At which biaxial strain in the (11-20) plane does the density of Bi (R-3m) reach 9.66 g/cm³, within 0.02 g/cm³? We answer this with a series of PET-OMat-S calculations in UPET. Because the runs could be performed only at -1.6, -0.8, 0, +0.8 and +1.6 %, the search for the wanted value is restricted to these settings.

The first run, at -0.8 %, gives 9.57 g/cm³. The value so far was too low. Because stretching a crystal usually lowers its density, the next run used -1.6 %, which gave 9.67 g/cm³. The value is therefore acceptable, and the search concludes after two runs in total. By interpolation between the runs, the setting for exactly 9.66 g/cm³ is about -1.520 %.